# Progress on matching a set ionisation energy among films that contain arsenic

We have been working through 9 films that contain arsenic to find one with an ionisation energy of 4.665 eV, within 0.030 eV, by calculating the ionisation energy of each candidate in turn with r2SCAN in the unnamed code.

The table below lists the band gap of the candidates, taken from calculations carried out earlier.

```
candidate,crystal structure,film,band gap (eV)
In4AsP3(11-20),P3m1,4.2 Å,2.2
In3AsP2(010),Imm2,12.6 Å,1.2
Si3As3N(0001),P6_3/m,5.7 Å,1.2
GaInBiAs(11-20),R3m,6.6 Å,0.4
AlGaAsN(11-20),P3m1,8.8 Å,0.8
AlGaIn4As6(010),Cm,12.6 Å,1.1
Ga2In3As3P2(11-20),R3m,8.2 Å,1.5
ZnAl4As4Se(11-20),R3m,6.0 Å,0.7
CuSiAsS(11-20),R3m,3.8 Å,1.5
```

The selection was guided by the trend seen earlier for films that contain arsenic, in which a larger band gap mostly comes with a higher ionisation energy.

We began with AlGaIn4As6(010) and obtained an ionisation energy of 5.083 eV. Since the value lay above the target, the next candidate was ZnAl4As4Se(11-20), which has a smaller band gap of 0.7 eV, and its calculation returned 5.536 eV. The value for ZnAl4As4Se(11-20) went the wrong way, contrary to the rule we had assumed, so other influences besides the band gap must play a part. We kept searching. Since the value lay above the target, the next candidate was GaInBiAs(11-20), which has a smaller band gap of 0.4 eV, and its calculation returned 4.672 eV. The search therefore stopped with this crystal as the one being looked for.